Adjusting the minimum direct gap of Ga3AlAs4 (Cm) by varying the strain along [001] under uniaxial stress

Our question concerns Ga3AlAs4 (Cm): for which strain along [001] under uniaxial stress is its minimum direct gap equal to 1.38 eV, within a tolerance of 0.02 eV? We answer it by calculation, using GPAW with HSE06@PBE. It should be mentioned that the crystal structures were taken from an earlier relaxation with PBEsol. In the present case, a calculation can be run at 0, +1.5, +3 and +4.5 % only.

We begin at +3 % and obtain 1.29 eV. This is too low. Since a single run does not tell us in which direction to go, we make a second run at +4.5 %, which gives 1.16 eV. A linear estimate from the last two runs places the target near +2.0 %. The closest setting we can use is +1.5 %, and there the result is 1.39 eV. The value agrees with the target of 1.38 eV within the tolerance, which concludes the search after three runs.